Calculations with LDA in Quantum ESPRESSO are used to find, among 8 films with (11-20) faces that contain silicon, a crystal whose work function equals 5.18 eV to within 0.06 eV. Only one candidate is calculated at a time. For each candidate, the mean nearest-neighbour distance has been obtained in earlier calculations. These values are collected in the table below.

```
candidate          crystal structure                     film  mean nearest-neighbour distance (Å)
SiC(11-20)                      R-3m                    9.2 Å                               1.6778
Ba3La2Si10(11-20)                  –  10 Å, La at the surface                               2.6835
CoNiSi4(11-20)                  R-3m                    7.5 Å                               2.2784
ZnSiAsP(11-20)                   R3m                    5.7 Å                               2.2472
Y2Ni2SiTe(11-20)                 R3m                    6.4 Å                               2.4651
Ba3Sr2Si10(11-20)                  –  10 Å, Sr at the surface                               2.6990
BaSi2(11-20)                  P6/mmm                   10.2 Å                               2.7003
Ba3Sc2Si10(11-20)                  –  10 Å, Sc at the surface                               2.6582
```

Candidates were chosen with reference to earlier results for films with (11-20) faces that contain silicon, which show that a larger mean nearest-neighbour distance mostly goes with a smaller work function.

The calculation for ZnSiAsP(11-20), chosen as the first candidate, gives 5.47 eV. With the result above the target, Y2Ni2SiTe(11-20) is selected next for its larger mean nearest-neighbour distance of 2.4651 Å. This yields 3.68 eV. The straight line through the latest two results reaches the target near a mean nearest-neighbour distance of 2.2825 Å. CoNiSi4(11-20), whose mean nearest-neighbour distance of 2.2784 Å is the closest of the remaining candidates, is calculated next and gives 5.21 eV. As this value lies within the tolerance of the target, the search among the crystals was concluded with this candidate.